Using r2SCAN+D3(BJ) in VASP 6.6.1, the pressure is varied until the change in volume per atom of ReW2MoS8 (P-6m2) lies within 0.1 % of -3.7 %. Runs are possible at 0.5, 1, 1.5 and 2 GPa only, so the answer has to be one of these settings.

At 0.5 GPa, the first run yields -1.1 %. With the first setting already at the limit of the range and its result too high, every remaining candidate lies on one side. Next in line is 1.5 GPa, with a result of -2.9 %. The last two runs, joined by a straight line, point to about 1.94 GPa. The run is made at 2 GPa, the nearest available setting, with a result of -3.7 %. With this value inside the tolerance, the search stops after three runs.